The task is to find which of 11 crystals of space group P-3m1 has a formation energy of -2.0379 eV/atom, within 0.0900 eV/atom. We calculate the formation energy one candidate at a time with LDA in Quantum ESPRESSO 7.5. For each candidate, the mean nearest-neighbour distance is known from earlier calculations and appears in the following table.

| candidate | mean nearest-neighbour distance (Å) |
|---|---|
| Sc5GaN6 | 2.1881 |
| InCu2Au | 2.6273 |
| Sn3C | 2.5222 |
| InAg2Au | 2.8352 |
| AlCo2Si2 | 2.2548 |
| IrRu | 2.6122 |
| Zr2HfN3 | 2.2387 |
| RhRu | 2.5964 |
| TaVCrC | 2.1884 |
| WMo2 | 2.6997 |
| ZrHf2C3 | 2.2957 |

For crystals of space group P-3m1, earlier results link a larger mean nearest-neighbour distance to a higher formation energy in most cases, and the search follows this trend.

We start with Sn3C, which gives 0.7308 eV/atom. Above target. Next comes Sc5GaN6, with a smaller mean nearest-neighbour distance (2.1881 Å), and the result is -2.0170 eV/atom. The result lies within the tolerance, so this is the crystal we look for, found after two runs.